At which share of Cd replaced by Mg does ZnCd3Te4 (Cm) have a band gap of 2.5 eV, to within 0.1 eV? Calculations with HSEsol in VASP are used to answer this. All structures come from an earlier relaxation with PBEsol. For now, the runs are limited to the settings 0, 33.3, 66.7 and 100 %.

At 66.7 %, the first result is 2.2 eV. Since the value is too low and a single run gives no direction, 100 % is tried next, with a result of 2.5 eV. This lies within the tolerance, so the search ends here.